### Memo: strain along [001] under uniaxial stress needed to reach a target volume per atom for HfGeO4 (Cmmm)

This memo reports a search for the strain along [001] under uniaxial stress at which HfGeO4 (Cmmm) has a volume per atom of 11.288 Å³, to within 0.005 Å³. All runs use PBE in GPAW 26.7.0. Only the following settings can be checked: -2.4, -1.6, -0.8 and 0 %.

First, at -0.8 %: 11.325 Å³.

The value so far is too high. Since stretching a crystal usually gives it more volume, the next run moves to -1.6 %, which gives 11.289 Å³. Since this is within tolerance, the search ends after two runs.